This entry tracks a search over strain along [1-100] under uniaxial stress for Zr5HfCN5 (P3m1). The target is a density of 8.338 g/cm³ within 0.009 g/cm³, and each run uses PBEsol in VASP 6.6.1. Available settings for the runs: -1.5, 0, +1.5 and +3 %, and no others.

At +3 %, the first calculation returns 8.219 g/cm³.

Because stretching a crystal usually lowers its density, a value that is too low means stepping toward +1.5 %. Result: 8.282 g/cm³.

Drawing a straight line through the two latest results puts the target at about +0.2 %, so 0 % is used as the nearest available setting. Result: 8.340 g/cm³.

Close enough to 8.338 g/cm³. Done after three runs.

Every run mentioned above appears in the table below, in run order.

| strain (%) | density (g/cm³) |
|---|---|
| 3 | 8.219 |
| 1.5 | 8.282 |
| 0 | 8.340 |